Finding a target net spin moment per atom among films that contain niobium

In this exercise I search 12 films that contain niobium for a net spin moment per atom of 0.23 μB, within 0.02 μB, calculating one candidate at a time with PBEsol in Quantum ESPRESSO. Here is the mean nearest-neighbour distance of each candidate, as known from previous calculations.

| candidate | crystal structure | film | mean nearest-neighbour distance (Å) |
|---|---|---|---|
| NbVN2(11-20) | P-6m2 | 7.1 Å | 2.02 |
| NbCrAlC(11-20) | P-6m2 | 6.0 Å | 2.15 |
| NbMnAs2(11-20) | P-3m1 | 5.1 Å | 2.44 |
| BaNbMnAs2(100) | I-4m2 | 4.0 Å | 2.60 |
| NbMnP2(10-10) | P-3m1 | 5.6 Å | 2.36 |
| NbCrO4(100) | I-4m2 | 7.7 Å | 1.90 |
| NbZn2Fe(110) | P4/mmm | 3.9 Å | 2.49 |
| TiNbO4(010) | Pnc2 | 4.7 Å | 1.84 |
| Nb3V2N5(11-20) | – | 7 Å, V at the surface | 2.08 |
| NbVO4(100) | I-4m2 | 5.8 Å | 1.88 |
| NbV2Pt2Si(110) | – | 8 Å, Nb at the surface | 2.48 |
| Nb2CrCN2(001) | Immm | 13.8 Å | 2.09 |

Among films that contain niobium, earlier results show that a larger mean nearest-neighbour distance mostly comes with a larger net spin moment per atom. So I use the mean nearest-neighbour distance to decide which candidate to try.

1. For NbCrO4(100), the first candidate, I get a net spin moment per atom of 0.50 μB.
2. Too high. The next candidate should have a smaller mean nearest-neighbour distance, so I pick TiNbO4(010) (1.84 Å), which gives 0.00 μB.
3. By a straight line through the two latest results, the target should lie at a mean nearest-neighbour distance near 1.87 Å. The remaining crystal closest to this is NbVO4(100) (1.88 Å). Its result is 0.24 μB.

This is the crystal I was looking for, so the search ends after three runs.